## Selecting a crystal with a prescribed maximum zone-centre phonon frequency without LO shift from crystals with the rock-salt structure

Which of 15 crystals with the rock-salt structure has a maximum zone-centre phonon frequency without LO shift of 132 cm⁻¹, within 7 cm⁻¹? The maximum zone-centre phonon frequency without LO shift is calculated with PBE+D3(BJ) in VASP for one candidate at a time. The table below lists the mean nearest-neighbour distance of every candidate, taken from earlier calculations.

| candidate | mean nearest-neighbour distance (Å) |
|---|---|
| InSe | 2.9203 |
| InS | 2.8067 |
| ZnS | 2.5177 |
| InN | 2.3349 |
| ZnO | 2.1511 |
| LiCl | 2.5184 |
| RbCl | 3.2940 |
| GaAs | 2.6587 |
| AgI | 3.0146 |
| KH | 2.7938 |
| LiI | 2.9310 |
| AgCl | 2.7529 |
| AlAs | 2.6167 |
| LiBr | 2.6902 |
| InAs | 2.8358 |

Within crystals with the rock-salt structure, earlier results link a larger mean nearest-neighbour distance to a smaller value of maximum zone-centre phonon frequency without LO shift in most cases. The candidates are chosen accordingly.

The search starts with KH, whose maximum zone-centre phonon frequency without LO shift comes out as 487 cm⁻¹.

Too high a value calls for a larger mean nearest-neighbour distance, so RbCl (3.2940 Å) follows. It gives 116 cm⁻¹.

Too low a value calls for a smaller mean nearest-neighbour distance, so AgI (3.0146 Å) follows. It gives 70 cm⁻¹.

With AgI, the result moved away from the target. The mean nearest-neighbour distance is therefore not all that counts, and further candidates are needed. Because the result is too low, InAs is calculated next. Its mean nearest-neighbour distance of 2.8358 Å is smaller, and it yields 123 cm⁻¹.

A straight line through the last two results places the target at a mean nearest-neighbour distance of about 2.8054 Å. Of the remaining candidates, InS comes closest with 2.8067 Å, and it gives 132 cm⁻¹.

With this result the search for a crystal matching 132 cm⁻¹ is complete.